**Choice of pressure for a set band gap of BaTe (rock salt)**

Which pressure gives BaTe (rock salt) a band gap of 1.370 eV? The tolerance is 0.010 eV. Runs with PBE+D4 in CP2K 2026.2 settle this. Only the settings 0, 1, 2 and 3 GPa are available for runs.

At 2 GPa the result is 1.291 eV. This falls short of the target. A second setting is tried to see the trend. At 0 GPa the result is 1.435 eV. The last two runs define a straight line. It meets the target at about 0.9 GPa. At 1 GPa, the nearest setting, the value is 1.366 eV. This lies within the tolerance, and the search ends.